Task: among 13 crystals of space group R3m, find one with a bulk modulus of 114.5 GPa, within 2.0 GPa. Method: PBEsol. Program: VASP. One candidate per run.

For each candidate, earlier calculations provide the volume per atom. These values are listed below.

| candidate | volume per atom (Å³) |
|---|---|
| GaInAsP | 24.1 |
| Ga3AlAs4 | 22.7 |
| Zn2SeS | 20.8 |
| Hg2SeS | 27.2 |
| In4CdP4Se | 25.9 |
| MgTe | 33.4 |
| AlBSbN | 14.4 |
| ZnBeS2 | 16.7 |
| MgSnSeS | 22.2 |
| Ga2AsP | 21.3 |
| Al3InP4 | 21.6 |
| Cd4HgTe5 | 34.3 |
| InCdPS | 25.1 |

Guide for the search: in earlier results for crystals of space group R3m, the bulk modulus is mostly lower where the volume per atom is larger.

The first candidate, InCdPS, gives 63.6 GPa. Too low. So the next candidate has a smaller volume per atom. This is ZnBeS2, at 16.7 Å³. Result: 86.2 GPa. Below the target. Next candidate: AlBSbN, with a smaller volume per atom of 14.4 Å³. Result: 115.3 GPa. It matches 114.5 GPa within the tolerance. The search ends with this crystal.